The aim is the biaxial strain in the (0001) plane at which TiSe2 (CdI2 type) has a mean nearest-neighbour distance of 2.5681 Å (tolerance 0.0008 Å). Runs were done with vdW-DF-cx in SIESTA 5.4.2. Only -1, -0.5, 0, +0.5 and +1 % can be run, and nothing in between.

I began at 0 % and got 2.5637 Å.

Current result: too low. Stretching a crystal usually moves its atoms apart, so the correction points one way, and +0.5 % is the next run. It gives 2.5676 Å.

The target was 2.5681 Å, and this result is within the tolerance, which ends the search.